Using r2SCAN in VASP 6.6.1, we look for the share of Th replaced by Sc that brings the transverse speed of sound of Th (fcc) to 1.772 km/s, within 0.030 km/s. What we have to work with is a fixed set of settings, namely 25, 50, 75 and 100 %.

The first run is at 75 %, and it comes out at 2.378 km/s.
Too high, but one run alone doesn't show the direction, so we try 100 % next and get 2.436 km/s.
Wrong direction, so we turn around and try 50 %, which gives 1.931 km/s.
Following a straight line through the last two results lands us near 34 %. Running at the closest setting, 25 %, we get 1.768 km/s.
That is within the tolerance of the target, so the search stops here.